This entry seeks, among 10 crystals that contain bismuth, one with a volume per atom of 13.703 Å³, within 0.600 Å³. The volume per atom is calculated for one candidate at a time with PBE in VASP 6.6.1.

Known values of mean atomic mass for all candidates are listed below.

```
candidate  structure  mean atomic mass (u)
PrFe4Bi12       Immm                 168.9
Cs2RbBiF6      Fm-3m                  67.4
AlTlBi2O6     P4/mmm                  74.5
Hg2Bi         P6/mmm                 203.4
PbBi       rock salt                 208.1
Ni3AgBi        P-6m2                  98.6
PdPtBiI         P3m1                 159.3
Cr2BiP         P-6m2                  86.0
CrBiO4          Cmcm                  54.2
Pt3Bi2Se2      I2_13                 165.9
```

Earlier results for crystals that contain bismuth show that those with a higher mean atomic mass mostly have a larger volume per atom. This guides the choice among the candidates. The search opens with Cs2RbBiF6, whose volume per atom comes out as 24.813 Å³. Since the result exceeds the target, CrBiO4 follows, its mean atomic mass being lower at 54.2 u. The result is 13.209 Å³. This crystal matches the target of 13.703 Å³ and is the one that was looked for. The search ends after two runs.